The aim is to find the biaxial strain in the (001) plane that gives SnO2 (rutile) a mean nearest-neighbour distance of 1.978 Å, to within 0.004 Å. Runs with LDA in CP2K 2026.2 settle the question. Runs are available only at the following settings: -4.5, -3, -1.5 and 0 %.

At −4.5 %, the starting point, the result is 1.954 Å. So far the result is too low. It is known that stretching a crystal usually moves its atoms apart, which points the search toward −3 %. That run gives 1.980 Å.

This is close enough to 1.978 Å, so no further runs are needed. An interpolation between the runs puts the point of exactly 1.978 Å at about −3.12 %.